The aim was a volume per atom of 23.80 Å³ for PbAs2S4 (Pnma), within 0.01 Å³, by adjusting the strain along [001] under uniaxial stress. All runs were PET-MAD-S 1.6 calculations in UPET. Bear in mind that the only settings available for runs are -2.25, -1.5, -0.75 and 0 %.

I started at 0 %, which gave 23.86 Å³. So far the value had come out too high. As stretching a crystal usually gives it more volume, the sensible next step was -0.75 %, and that run gave 23.81 Å³. So -0.75 % does the job, giving 23.81 Å³ against the target of 23.80 Å³, and it took two runs.